We sought the pressure at which the lattice parameter c of Ag2PSe (R-3m) reaches 17.693 Å, within 0.030 Å, using PBEsol calculations in VASP 6.6.1. Only the settings 0, 2.5, 5 and 7.5 GPa are accessible in the present set of runs.

The first run, at 5 GPa, gives 17.302 Å. At this stage the result was too low. It is known that pressure usually shortens the lattice parameters, so 2.5 GPa was chosen next, giving 17.492 Å. From a straight line through the two most recent points, the target lies at roughly -0.1 GPa. At 0 GPa, the closest setting available, we obtain 17.691 Å. The result agrees with the target of 17.693 Å within the tolerance, so the search stopped here.